At what share of Sn replaced by Ge does Sn4Se3S5 (single layer) reach a lattice parameter a of 3.67 Å, to within 0.01 Å? Calculations with PBEsol in VASP 6.6.1 answer this. Only the settings 0, 25, 50, 75 and 100 % are available for runs.

The search begins with a run at 0 %, giving 3.71 Å.

The first setting tried sits at the edge of the range, and the result was too high. Only settings on one side are left to try. 50 % comes next and yields 3.59 Å.

On a straight line through the two most recent points, the target would be met at about 17 %. The closest available setting, 25 %, gives 3.65 Å.

No setting meets the tolerance. The target of 3.67 Å lies between the results for 0 % and 25 %, which are neighbours among the available settings, but neither is close enough. The nearer of the two is 25 %, at 3.65 Å. A straight line between the two results reaches the target at about 17 %.

Summary of runs, earliest first:

| share replaced (%) | a (Å) |
|---|---|
| 0 | 3.71 |
| 50 | 3.59 |
| 25 | 3.65 |